The question is which of 11 crystals that contain cobalt has a degree of spin polarisation near the Fermi level of 100.03 %, within 3.00 %. Candidates were calculated one after another with LAK using VASP. The following table gives the mean nearest-neighbour distance of the candidates, taken from earlier calculations.

```
candidate     structure  mean nearest-neighbour distance (Å)
FeCo3        Cu3Au type                                 2.55
Fe3Co2Pt         P4/mmm                                 2.53
NbAlCo2         Heusler                                 2.61
AlCoPt     half-Heusler                                 2.53
CoNi2Pt            C2/m                                 2.58
MnCo2Si         Heusler                                 2.45
NbCo2Ir         Heusler                                 2.65
Co2NiIr            P3m1                                 2.53
Ba2CoMoO6         Fm-3m                                 2.15
NbCo2Pt         Heusler                                 2.67
CoNi3        Cu3Au type                                 2.51
```

For crystals that contain cobalt, earlier results indicate that the degree of spin polarisation near the Fermi level is mostly lower where the mean nearest-neighbour distance is larger. This was taken into account when the candidates were chosen.

For Fe3Co2Pt, the first candidate, the calculation gave 48.43 %. A crystal with a smaller mean nearest-neighbour distance was needed after this low value, and Ba2CoMoO6, at 2.15 Å, was calculated, giving 100.00 %. The result matches the target of 100.03 %, and the search among the crystals was ended.